PbTiO3 (I4/mcm): setting the mean nearest-neighbour distance by pressure

At which pressure does the mean nearest-neighbour distance of PbTiO3 (I4/mcm) reach 2.11 Å, within 0.01 Å? We answer this with PET-OMAD-S calculations in UPET. The calculations can be run at 0, 4, 8, 12 and 16 GPa and at no other settings.

We start at 4 GPa and obtain 2.09 Å.

The current result is too low, and pressure usually brings the atoms closer together. The search therefore moves to 0 GPa and obtains 2.11 Å. This matches the target of 2.11 Å within tolerance. The search stops after two runs.